At which pressure does the density of Hf3Nb3C4 (P3m1) reach 10.452 g/cm³, within 0.030 g/cm³? We answer this with calculations using MACE-MPA-0 in MACE 0.3.16. Only a fixed set of settings is available. These are 0, 4, 8, 12 and 16 GPa.

We start at 0 GPa. The result is 10.070 g/cm³.

Our value is too low. It is known that pressure raises the density. This points to 8 GPa as the next setting. With 8 GPa, the value is 10.431 g/cm³.

The tolerance is met. The search took two runs in total.